Finding the pressure that gives SnTe (rock salt) a set volume per atom

Task: find the pressure at which the volume per atom of SnTe (rock salt) reaches 31.4 Å³ within 0.2 Å³, using r2SCAN calculations in VASP 6.6.1. The search is restricted to the settings 0, 1.5, 3 and 6 GPa.

Start at 6 GPa, which gives 29.0 Å³. The current value is too low. As pressure lowers the volume per atom, 3 GPa is the setting to try next. It gives 30.4 Å³. A straight line through the last two runs reaches the target near 0.9 GPa. The nearest available setting, 1.5 GPa, gives 31.3 Å³. This lies within the tolerance. Done after three runs.